The question is which of 13 films that contain silicon has an ionisation energy of 4.97 eV, within 0.10 eV. The ionisation energy is calculated for one candidate at a time with WC in SIESTA 5.4.2. These calculations start from structures that had already been relaxed with PBEsol. The table below lists the band gap for each candidate, taken from earlier calculations.

\begin{tabular}{lrrr}
\hline
candidate & crystal structure & film & band gap (eV) \\
\hline
Si4GeSn(010) & Cm & 8.0 Å, H-capped & 1.15 \\
Sc2Si2O7(110) & C2/m & 5.1 Å & 3.68 \\
ZnSiO3(001) & C2/m & 11.0 Å & 3.04 \\
SiO2(0001) & P3\_221 & 5.5 Å & 3.55 \\
SiGe2F(001) & – & 10 Å, H-capped, F at the surface & 0.64 \\
SiGe2Cl(001) & – & 10 Å, H-capped, Cl at the surface & 0.72 \\
SiGeO4(110) & C222\_1 & 5.0 Å & 4.18 \\
LiSiNO(100) & Pca2\_1 & 10.4 Å & 3.61 \\
MgSiAs2(110) & I-42d & 6.3 Å & 0.39 \\
SiGeN2O(001) & P2\_1 & 4.8 Å & 2.57 \\
Si2Ge3Sn(11-20) & P3m1 & 4.1 Å, H-capped & 2.08 \\
SnGeSiC(11-20) & R3m & 3.7 Å & 0.82 \\
Si3Sn(11-20) & R3m & 6.0 Å, H-capped & 1.40 \\
\hline
\end{tabular}

In earlier results for films that contain silicon, those with a larger band gap have mostly had a higher ionisation energy as well, and this guides the choice here.

1. First up is Si4GeSn(010), with a result of 4.65 eV.
2. That is too low, so the next candidate should have a band gap that is larger: Si3Sn(11-20), with 1.40 eV. It gives 4.75 eV.
3. Following a linear estimate based on the last two results, a band gap near 1.95 eV should hit the target. Among the candidates left, Si2Ge3Sn(11-20) (2.08 eV) is nearest and gives 4.94 eV.

This is the one we were after, which ends the search after three runs.